Selecting by band gap among crystals that contain tin

My question here is which of 14 crystals that contain tin reaches a band gap of 1.10 eV, with a tolerance of 0.10 eV. I answered it by calculating candidates one after another with WC in GPAW. The atomic positions and cell shapes are those obtained by an earlier relaxation with PBEsol.

I list here the mean atomic mass of the candidates, a quantity already available for all of them.

```
candidate     structure  mean atomic mass (u)
Sn3N4             I-43d                  58.9
BaSrHfSnO6     P4_2/mmc                  61.8
Si2GeSnO8          Cmm2                  31.3
BaSn               Cmcm                 128.0
Mg4ZrSnO8         F-43m                  31.1
ZrSi2SnO8            Pm                  32.8
Zn2GeSnO6            R3                  41.8
NbSiGe2Sn2C2       P3m1                  66.0
SnBiSbS4          I-4m2                  82.5
ZrTiSn2O6        P4/mmm                  47.3
CuAg2Pd3Sn2        Pmm2                 104.5
MgCdSn2O6            R3                  47.0
Fe2SiSn           P-6m2                  64.6
Ba2TiSnO6        P4/mmm                  53.7
```

To choose among the candidates, I rely on a trend seen in earlier results for crystals that contain tin: where the mean atomic mass is higher, the band gap is mostly smaller.

I began with Mg4ZrSnO8, for which the band gap comes out as 2.59 eV. The result is above the target. Moving to a higher mean atomic mass, I took Fe2SiSn, at 64.6 u, which gives 0.00 eV. A linear estimate from the last two results places the target near a mean atomic mass of 50.4 u. The closest remaining candidate is ZrTiSn2O6 (47.3 u), which gives 1.14 eV. This crystal is the one sought, and three runs were enough to find it.